**On the mean nearest-neighbour distance of crystals that contain lead and the search for a target value**

We search 11 crystals that contain lead for a mean nearest-neighbour distance of 2.350 Å, allowing a tolerance of 0.030 Å. Each candidate is treated individually with VASP at the LAK level. The table below lists the previously known mean atomic mass of each candidate.

| candidate | structure | mean atomic mass (u) |
|---|---|---|
| AlPb2BiO6 | P4/mmm | 74.6 |
| SnPbBi2O6 | Pmm2 | 84.0 |
| PbO | rock salt | 111.6 |
| ZrSnPb2O6 | P4/mmm | 72.0 |
| TiSnPb2O6 | P4/mmm | 67.7 |
| BaPbO3 | cubic perovskite | 78.5 |
| MgPbSe2 | I4/mcm | 97.4 |
| ZrSn2Pb3O9 | Pmm2 | 72.9 |
| CdPb5Te6 | C2/m | 159.5 |
| WMoPb2O8 | I-4 | 68.5 |
| SrSn2PbO6 | P4/mmm | 62.8 |

Earlier results for crystals that contain lead show that those with a higher mean atomic mass mostly also have a larger mean nearest-neighbour distance. This tendency guides the choice of candidates.

1. For the first candidate, ZrSnPb2O6, the calculation yields 2.235 Å.
2. The value lies below the target. The next candidate, BaPbO3, has a higher mean atomic mass of 78.5 u and gives 2.356 Å.

Accordingly, this is the crystal in question, and the search ends here.